This section finds, by GFN1-xTB calculations in tblite 0.8.0, the strain along [001] under uniaxial stress at which the volume per atom of Si3Ge2SnC2 (Cm) comes within 0.010 Å³ of 17.124 Å³. Calculations are available only at -2, -1, 0, +1 and +2 %.

The search begins at 0 % with a result of 16.977 Å³. The result is too low. The next setting, +1 %, was taken on the side indicated by the fact that stretching a crystal usually gives it more volume. It gave 17.051 Å³. A straight line through the last two results puts the target near +2.0 %. At +2 %, the nearest setting available, the value is 17.125 Å³. The deviation from the target 17.124 Å³ is within the tolerance, so the search stops here.